The aim is to find, among 13 crystals that contain oxygen, one with a refractive index of 2.139 within 0.020. Candidates are calculated one at a time with PBE in Quantum ESPRESSO. The structures used were those relaxed previously with PBEsol, a separate method.

For each candidate, previous calculations provide the minimum direct gap, as shown below.

| candidate | structure | minimum direct gap (eV) |
|---|---|---|
| AlAgO2 | P6_3/mmc | 2.71 |
| GaCuO2 | P6_3/mmc | 1.74 |
| AlBO3 | R-3c | 6.04 |
| Mg2ZnO3 | P-3m1 | 3.26 |
| RbNbO3 | Amm2 | 3.02 |
| CdAs2O6 | P-31m | 2.55 |
| SrTiO3 | Amm2 | 2.34 |
| SrHfO3 | cubic perovskite | 4.12 |
| SrTiO3 | cubic perovskite | 2.25 |
| HfO2 | P4_2/mnm | 4.06 |
| SrNb2O6 | P4/mmm | 2.16 |
| CO2 | P3_121 | 6.44 |
| SrTiO3 | P4mm | 2.34 |

The choice is guided by earlier results for crystals that contain oxygen: in these, a larger minimum direct gap mostly accompanies a lower refractive index.

The calculation for SrTiO3 (cubic perovskite), the first candidate, gives a refractive index of 2.482. Since the result is too high, HfO2 is chosen next for its larger minimum direct gap of 4.06 eV. The result is 2.137. This matches the target of 2.139 within the tolerance, so the search is complete.